## Biaxial strain in the (001) plane needed for a chosen density in HfTiO4 (C2/m)

At which biaxial strain in the (001) plane does the density of HfTiO4 (C2/m) reach 6.46 g/cm³, within 0.02 g/cm³? Calculations with PBEsol in VASP are used to find out. The available settings are limited to -2.4, -1.2, 0, +1.2 and +2.4 %.

Run one is at 0 % and comes out at 6.41 g/cm³. -2.4 % comes next, because the value is too low and stretching a crystal usually lowers its density. This run gives 6.56 g/cm³. A linear estimate from the last two runs points to about -0.8 %. The closest setting we can use is -1.2 %, and it gives 6.49 g/cm³. The target of 6.46 g/cm³ lies between what -1.2 % and 0 % give, and those two are neighbours, so no setting remains to try. Neither result is within tolerance. The best available is -1.2 % with 6.49 g/cm³, and linear interpolation suggests about -0.7 %.